### Selection from crystals that contain tantalum on the basis of longitudinal speed of sound

A crystal with a longitudinal speed of sound of 4.97 km/s, within 0.10 km/s, was searched for among 13 crystals that contain tantalum. To this end, the longitudinal speed of sound was computed with UPET 0.3.1, using PET-OMat-S, for one candidate at a time. For each candidate, the mean nearest-neighbour distance obtained in earlier calculations is summarized in the table below.

| candidate | mean nearest-neighbour distance (Å) |
|---|---|
| TaSi4C5 (P3m1) | 1.92 |
| TiTaAl9W (Fmm2) | 2.69 |
| Li2TaSbO6 (R-3) | 1.98 |
| TaVN2 (P-6m2) | 2.14 |
| Ta3AlRu2 (P4/mmm) | 2.76 |
| Ti2TaVSi4Ge4 (C222) | 2.57 |
| TaNb4W8Mo (Amm2) | 2.75 |
| TaNbN2 (Cmc2_1) | 2.24 |
| ZrTaGe2 (R-3m) | 2.66 |
| TiTaRu2 (P4/mmm) | 2.69 |
| TaNbP2 (C2) | 2.54 |
| ZrTa2Nb2WN6 (P-6) | 2.09 |
| Ta2W4Mo (R-3m) | 2.74 |

The choice of the next candidate was based on earlier results for crystals that contain tantalum, according to which a larger mean nearest-neighbour distance is mostly accompanied by a lower longitudinal speed of sound.

Initially, TaSi4C5 was calculated, and its longitudinal speed of sound was found to be 8.40 km/s. The value being above the target, the next candidate was Ta3AlRu2, which has a larger mean nearest-neighbour distance (2.76 Å). It gave 4.77 km/s. Since the value fell short of the target, TiTaAl9W, with a smaller mean nearest-neighbour distance of 2.69 Å, was calculated next, yielding 6.49 km/s. According to a linear estimate, the target corresponded to a mean nearest-neighbour distance of about 2.75 Å. The next candidate was TaNb4W8Mo (2.75 Å), which gave 4.93 km/s. Agreement within the tolerance was thereby obtained, and the search among the crystals was ended after four runs.